## What pressure brings the band gap of BiClO (P4/nmm) to a target value

Here the goal is a band gap of 2.79 eV for BiClO (P4/nmm), within 0.01 eV, and the setting to vary is pressure. All runs use PBE+D3(BJ) in VASP. Keep in mind that calculations could only be done for 0, 2, 4 and 6 GPa.

First try: 0 GPa, which gives 2.65 eV. With the first run at the end of the range already too low, the search could only move one way. Running 2 GPa gave 2.72 eV. The last two results, joined by a straight line, hit the target at roughly 4.0 GPa. So next is 4 GPa, giving 2.76 eV. Linearly, the last two runs point to about 5.5 GPa. I used 6 GPa, the nearest setting, and got 2.79 eV. This one is within tolerance: 2.79 eV at 6 GPa. That makes four runs in all.